## Search over biaxial strain in the (001) plane for a target maximum zone-centre phonon frequency without LO shift in Al7Ni (I4/mmm)

Below, the biaxial strain in the (001) plane is varied for Al7Ni (I4/mmm) until its maximum zone-centre phonon frequency without LO shift lies within 1 cm⁻¹ of 348 cm⁻¹. The calculations were done in UPET with PET-OMAD-S. Keep in mind that runs exist for 0, +1.2, +2.4 and +3.6 % only.

The first run, at 0 %, gives 362 cm⁻¹. The first run was made at an extreme setting, and the result was above the target. Only one side of the range is left to try. With +1.2 % the value is 355 cm⁻¹. A straight line through the two latest points meets the target at roughly +2.4 %, so the next run is at the nearest available setting, +2.4 %. It yields 348 cm⁻¹. This is within the tolerance, so the search stops here.

The following table gathers the runs discussed above and keeps the order in which they were made.

```
strain (%)  max. phonon at Γ, no LO shift (cm⁻¹)
0                                            362
1.2                                          355
2.4                                          348
```